Selecting a crystal from crystals that contain cadmium by its density

The aim is to find, among 12 crystals that contain cadmium, a crystal with a density of 2.54 g/cm³, accepted within 0.10 g/cm³. Each candidate is calculated separately with PBE, using VASP. The search is guided by the mean atomic mass, which is known for each candidate and listed here.

\begin{tabular}{lrr}
\hline
candidate & structure & mean atomic mass (u) \\
\hline
Li6CdCl8 & Fm-3m & 29 \\
MgZnCdPbTe4 & Cm & 115 \\
Cd2SnF6 & Cmcm & 51 \\
Li2CdPd & Heusler & 58 \\
Mg2Cd & Cmcm & 54 \\
Li2LaCd & Heusler & 66 \\
CdSb & zinc blende & 117 \\
Zn3CdSe2S2 & Pm & 66 \\
Zn2CdHgS4 & P3m1 & 72 \\
CdCu2PbTe4 & I-42m & 120 \\
CaMgCdS3 & P-62m & 45 \\
Cd3CoAgPt3 & P4mm & 136 \\
\hline
\end{tabular}

Earlier results for crystals that contain cadmium show that those with a higher mean atomic mass mostly have a higher density. The next candidate is chosen with this in mind.

The first calculation is for Li2LaCd. Its density comes out as 4.71 g/cm³. The last result exceeds the target, so CaMgCdS3 is calculated next, with a lower mean atomic mass of 45 u. It gives 3.27 g/cm³. By a straight line through the two latest results, the target lies near a mean atomic mass of 34 u. So next is Li6CdCl8, at 29 u: 2.54 g/cm³. With this result inside the tolerance, the crystal is identified, and the workflow stops after three runs.